This section describes a search over 14 crystals of three elements. The target is a shear modulus of 31.80 GPa, with a tolerance of 4.00 GPa, and each shear modulus is computed with SevenNet-l3i5 in SevenNet 0.13.0, one candidate at a time.

We start from results that are already available. Earlier calculations give the following values of volume per atom for the candidates.

```
candidate,structure,volume per atom (Å³)
Si7GeC8,P3m1,10.713
Zn6Se5S,R3,23.125
CoNi2Pt12,I4/m,14.839
LaZn2Pt3,Cmmm,18.659
CoNiPt2,I-4m2,13.477
CsHgF3,cubic perovskite,20.325
TaNbMo2,P2/m,16.985
RbBiO2,R-3m,19.272
Sc6In2O,Fm-3m,20.230
TiNbN2,P-6m2,10.413
MgZnF4,Cmmm,11.768
Ga2SbAs,P3m1,26.670
NaAu7O4,C2/m,17.990
Co3Pd3Si2,Pmmm,12.801
```

In crystals of three elements, as earlier results show, the shear modulus mostly decreases as the volume per atom becomes larger. This served as our guide in the search. We start with Ga2SbAs, which gives 22.23 GPa. The result is below the target. We therefore pick Zn6Se5S, whose volume per atom is smaller at 23.125 Å³, and obtain 22.52 GPa. To bring the value up, we take CsHgF3, which has a smaller volume per atom (20.325 Å³). This gives 15.55 GPa. Against expectation, CsHgF3 took us further from the target. The volume per atom is clearly not the only factor, so we keep searching. Since the value is too low, the next choice is LaZn2Pt3, with a smaller volume per atom of 18.659 Å³. Its result is 36.92 GPa. A linear estimate from the last two results gives a volume per atom of about 19.058 Å³. The closest remaining candidate is RbBiO2, at 19.272 Å³. It gives 31.08 GPa. This is the crystal we were looking for, so the search ends here.